Crystals that contain aluminium: identification of a crystal with a specified minimum direct gap

Calculations with HSE06 in VASP were performed for one candidate at a time, to identify which of 11 crystals that contain aluminium has a minimum direct gap of 2.115 eV within 0.060 eV. The structures used in these calculations had previously been relaxed with PBEsol. The following table lists the known mean atomic mass of each candidate.

| candidate | structure | mean atomic mass (u) |
|---|---|---|
| Al2BAs3 | Imm2 | 48.3 |
| Al3In2As3P2 | Imm2 | 59.7 |
| Al2GaInP4 | P3m1 | 45.3 |
| Al3In3AsP5 | P3m1 | 54.6 |
| Al5Sb3As2 | I-4m2 | 65.0 |
| AlGaInP3 | Pmm2 | 50.7 |
| AlInCu2O4 | P2/m | 41.6 |
| AlB2As3 | P3m1 | 45.6 |
| Al2Ga2SbAs3 | Amm2 | 67.5 |
| YAl2Cu3O6 | C2/m | 35.8 |
| Al5SbAs4 | I-4m2 | 55.6 |

For crystals that contain aluminium, earlier results indicate that the minimum direct gap tends to be smaller when the mean atomic mass is higher. This was used to select the next candidate.

For Al5SbAs4, the first candidate, the calculated minimum direct gap is 1.916 eV. To raise the result, a candidate with a lower mean atomic mass was selected: AlGaInP3, with 50.7 u. It gives 2.055 eV. With this result within the tolerance, the search is complete. It required two runs.